One candidate at a time, MACE-MPA-0 calculations in MACE give the mean nearest-neighbour distance of 10 crystals that contain nitrogen, until one reaches 2.16 Å within 0.01 Å.

Each candidate's mean atomic mass is already available, as listed here.

```
candidate	mean atomic mass (u)
YAl2GaN4 (Pmmm)	33.6
GaInN2 (P-6m2)	53.1
AlGa3P2N2 (Pm)	40.8
LaFe2AsN (Cmcm)	67.9
HfTi2Nb2N5 (R3m)	53.0
YAl7N8 (P4/mmm)	24.4
YAl4Ga3N8 (Cm)	32.4
Hf5N5O2 (C2/m)	82.9
WMoN2 (Pmm2)	77.0
MgGa2N2 (R-3m)	38.4
```

Among crystals that contain nitrogen, a higher mean atomic mass has mostly gone with a larger mean nearest-neighbour distance in earlier results, and the search uses this. The calculation for AlGa3P2N2, the first candidate, gives 2.08 Å. The last value is too low. A higher mean atomic mass points to LaFe2AsN, at 67.9 u, which gives 2.10 Å. To raise the result, we choose Hf5N5O2, whose mean atomic mass of 82.9 u is higher. The calculation gives 2.17 Å. Hf5N5O2 reaches 2.17 Å, which meets the target of 2.16 Å. This took three runs in total.